Which of the crystals of space group Cc has the wanted band gap

The question is which of 10 crystals of space group Cc has a band gap of 1.769 eV, within 0.100 eV. I calculated the band gap with rSCAN in VASP, one candidate at a time. The structures themselves come from an earlier relaxation with PBEsol, not with the method used here.

Known mean atomic mass for all candidates:

```
candidate   mean atomic mass (u)
Al2AsP                      40.0
Mg2SiGeO6                   24.5
Mg2SiSnO6                   29.1
BiSbSe3                    113.5
ZrSnSe2S2                   72.0
TaNbB2                      73.9
ZrSnTe2S2                   88.2
GaBTeO2                     48.0
ZrSnTeSeS2                  80.1
TiSiN2O                     24.0
```

For crystals of space group Cc, earlier results suggest that those with a higher mean atomic mass mostly have a smaller band gap. That helps narrow down which candidate to try.

1. Starting with Mg2SiGeO6, the calculated band gap is 4.225 eV.
2. Since the result is above the target, I picked a crystal with a higher mean atomic mass, ZrSnSe2S2 with 72.0 u, and got 0.193 eV.
3. Going by a straight line through the last two results, the target sits at roughly 53.4 u in mean atomic mass. Next is GaBTeO2 (48.0 u), the closest match left, at 1.262 eV.
4. A straight line through the last two results puts the target at a mean atomic mass of about 36.6 u. Of the candidates left, Al2AsP is closest (40.0 u), and it gives 1.782 eV.

It's within the tolerance, so this is the one. Total: four runs.